The mean nearest-neighbour distance of MgSn3O4 (single layer) is to be brought to 2.084 Å, within 0.001 Å, by choosing the biaxial strain in its plane. Calculations use PBEsol in GPAW 26.7.0. Only the settings -0.75, 0, +0.75 and +1.5 % are available for calculation.

Run 1 is at 0 % and gives 2.090 Å.

The search has so far given a value that is too high. We used the fact that stretching a crystal usually moves its atoms apart to choose the next setting. That setting is −0.75 %. The result is 2.084 Å. The target is met within the tolerance. The search ends with this run.